At what biaxial strain in the (010) plane would the band gap of Si2N2O (Cmc2_1) reach 4.524 eV, within 0.030 eV? Calculations with PBEsol in VASP were used to find out. Only a fixed set of settings was available for the simulations: -1.2, 0, +1.2 and +2.4 %.

At 0 %, the starting point, the result was 4.936 eV. The value was above the target, but one run gave no direction, so the next was made at −1.2 %, giving 5.138 eV. According to a linear estimate from the last two points, the target lay at about +2.4 %. The run at +2.4 %, the nearest setting, gave 4.504 eV. This result fell within the tolerance, so no further runs were needed. In all, the search took three runs.